**Searching over strain along [001] under uniaxial stress for a target band gap in ScInN2 (P4/mmm)**

Here we search for one setting. What strain along [001] under uniaxial stress brings the band gap of ScInN2 (P4/mmm) to 0.507 eV? We accept any result within 0.007 eV. The runs use the unnamed code with PBE+D3(BJ)-ATM. Our choice is limited to 0, +1, +2 and +3 %. Any other setting is outside what we can compute.

We begin with a run at 0 %. It returns 0.554 eV.

We started at the extreme setting. The value was too high. So we can only move in one direction, and +2 % comes next. It gives 0.464 eV.

A linear estimate gives about +1.0 %. We pick +1 %, the closest available setting. The run gives 0.509 eV.

This is within the tolerance, and the search ends. In total we made three runs.